Tuning the maximum zone-centre phonon frequency without LO shift of BaTiO3 (P4mm) by pressure

We searched for the pressure that brought the maximum zone-centre phonon frequency without LO shift of BaTiO3 (P4mm) to 545 cm⁻¹, to within 6 cm⁻¹, using PBE calculations in GPAW. Only a fixed set of settings was available for the simulations: 0, 2.5, 5 and 7.5 GPa.

At 0 GPa, the starting point, the result was 563 cm⁻¹. An extreme setting opened the search and produced a value above the target. The next step therefore went the only way left, to 2.5 GPa, where the result was 534 cm⁻¹. Although 545 cm⁻¹ fell between the values for 0 GPa and 2.5 GPa, neither was within the tolerance, and no setting lay between them. 2.5 GPa was the closer, giving 534 cm⁻¹. A straight-line estimate between the pair placed the target at about 1.6 GPa.